Finding a crystal with the right mean nearest-neighbour distance among crystals that contain aluminium

The task is to pick, from 8 crystals that contain aluminium, the one whose mean nearest-neighbour distance is 2.175 Å within 0.040 Å. We work through the candidates one by one, using PBEsol in SIESTA 5.4.2.

Before starting, it helps to list what we already know: the mean atomic mass of every candidate.

| candidate | structure | mean atomic mass (u) |
|---|---|---|
| BaAlSiH | P3m1 | 48.4 |
| Al2B3P4N | Cm | 22.4 |
| Sc2Al2As3N | I4/mmm | 47.8 |
| AlBO3 | R-3c | 17.2 |
| AlInB2O6 | R-3 | 25.9 |
| AlCuHg2Se4 | I-4 | 100.9 |
| AlGa2InO6 | P-3m1 | 37.7 |
| AlGaInSb3 | Pmm2 | 96.1 |

Earlier results tell us something helpful about crystals that contain aluminium: those with a higher mean atomic mass mostly have a larger mean nearest-neighbour distance. We let this guide the search.

We start with AlGaInSb3. The calculation gives 2.706 Å. To bring the value down toward the target, we try BaAlSiH, with a lower mean atomic mass of 48.4 u. The result is 2.149 Å. We are now close enough to the target of 2.175 Å, and this crystal is the one we wanted.